Strain along [010] under uniaxial stress required for a given density in WMoN2 (Imm2)

Calculations (MACE-MPA-0, MACE) are used to find at which strain along [010] under uniaxial stress the density of WMoN2 (Imm2) equals 12.80 g/cm³, to within 0.01 g/cm³. Runs are possible only at the following settings: -1, -0.5, 0, +0.5 and +1 %.

At 0 %, 12.87 g/cm³ is obtained. The value so far is too high. Since stretching a crystal usually lowers its density, the next setting was taken on the side this indicates: +0.5 %, which gave 12.83 g/cm³. The last two runs, joined by a straight line, put the target near +0.88 %. At +1 %, the nearest available setting, 12.80 g/cm³ is obtained. This meets the target of 12.80 g/cm³ within the tolerance. No further runs were made.

The runs described above are tabulated below in order of execution.

```
strain (%)  density (g/cm³)
0                     12.87
0.5                   12.83
1                     12.80
```